For a set of 11 crystals of space group Cm that contain oxygen, the task is to find one with a band gap of 3.58 eV, within 0.09 eV. Candidates are calculated one by one with MS2 in GPAW. Before these calculations, the structures were relaxed with a different method, r2SCAN. The mean atomic mass is already known for each candidate and is listed in the table below.

```
candidate,mean atomic mass (u)
KPTeH2O3,31
KPH2SeO3,25
Sc2TiGeO7,29
In2SiGeO7,40
KPH2SO3,19
Sc2GeSnO7,36
Sc2HfGeO7,41
AlGaIn2O6,42
Sc2AlGaO6,28
Sc2SiGeO7,28
LuScTa2O8,59
```

Earlier results for crystals of space group Cm that contain oxygen show that those with a higher mean atomic mass mostly have a smaller band gap. This was used to guide the choice of the next candidate.

Starting with In2SiGeO7, the calculated band gap is 2.78 eV.

Because this is too low, we move to a lower mean atomic mass and calculate KPTeH2O3, whose mean atomic mass is 31 u. This gives 3.60 eV.

The search stopped here, since this crystal gives the required value within the tolerance.